### Searching among crystals that contain palladium for a crystal with a given elastic constant C33

Question: which of these 11 crystals that contain palladium reaches an elastic constant C33 of 241 GPa, within 6 GPa? I answer it by calculating candidates one by one with PET-OMat-S in UPET.

The table below shows the mean nearest-neighbour distance for every candidate, taken from earlier calculations.

| candidate | structure | mean nearest-neighbour distance (Å) |
|---|---|---|
| Co3Pd3Pt2 | P4mm | 2.5959 |
| InAu2Pd | P4/mmm | 2.9187 |
| SrZnPdGe2 | I-4m2 | 2.7333 |
| MnFe3Pd2Pt2 | P4mm | 2.6896 |
| NiPd2RuGe2 | P-4m2 | 2.4480 |
| FeCo3Ni3Pd | P4mm | 2.5018 |
| CoPdRu2Si8 | R3m | 2.3916 |
| Cu5Pd4Sn3 | P3m1 | 2.6959 |
| CuPd2Sb | P3m1 | 2.6376 |
| Au7Pd2Sn3 | P3m1 | 2.8357 |
| Cd3Ag2Au3Pd4 | P-3m1 | 2.7989 |

Among crystals that contain palladium, a larger mean nearest-neighbour distance has mostly gone with a lower elastic constant C33 in earlier results, and this guides my choice.

My first choice is NiPd2RuGe2, which gives 270 GPa. Too high. I move to a larger mean nearest-neighbour distance and choose Co3Pd3Pt2 (2.5959 Å), which gives 241 GPa. This is the crystal I was looking for, found after two runs.